**TiSi7C8 (P3m1): finding the right biaxial strain in the (0001) plane for a target band gap**

Here's the question. At what biaxial strain in the (0001) plane does the band gap of TiSi7C8 (P3m1) reach 0.485 eV, within 0.030 eV? We answer it with PBEsol calculations in VASP 6.6.1. We didn't relax the structures in this step. They'd been relaxed with LDA before. The choices are -4.5, -3, -1.5 and 0 %. Those are the only settings we can run.

We start at 0 %. That gives 0.803 eV.

The first run used the extreme setting. Its value came out too high. That leaves one direction. We try -3 % and get 0.474 eV.

This one is within the tolerance. So we are finished. It took two runs.

Between the runs, an interpolation puts exactly 0.485 eV near -2.90 %.